Among 12 crystals that contain niobium, the aim is to find one whose maximum zone-centre phonon frequency without LO shift is 187 cm⁻¹, within 20 cm⁻¹. Each candidate is calculated in turn with PET-OMAD-S using UPET.

The mean atomic mass of each candidate is already known and is listed below:

```
candidate   structure  mean atomic mass (u)
HfNb2C3          C2/m                 66.72
NbAs           I4_1md                 83.91
Ta2Nb4AsP5       Imm2                 80.28
Sr2Nb2O7         C2/m                 43.00
NbGa2          P6/mmm                 77.45
TaNbMo2        P4/mmm                116.44
Nb3AsP2            C2                 69.26
ZrNb7N8          Cmmm                 53.35
TaNbN2           P2/m                 75.47
Nb6SnPb          Pm-3                110.42
NbAl5            R-3c                 37.97
BaNbAg2Sb4       P4mm                116.63
```

Among crystals that contain niobium, a higher mean atomic mass has mostly gone with a lower maximum zone-centre phonon frequency without LO shift in earlier results, and the search uses this as a guide. The calculation for TaNbN2, the first candidate, gives 631 cm⁻¹. Since the value is too high, the search turns to a higher mean atomic mass, choosing BaNbAg2Sb4 (116.63 u). It gives 174 cm⁻¹. The result for BaNbAg2Sb4, 174 cm⁻¹, meets the target, ending the search after two runs.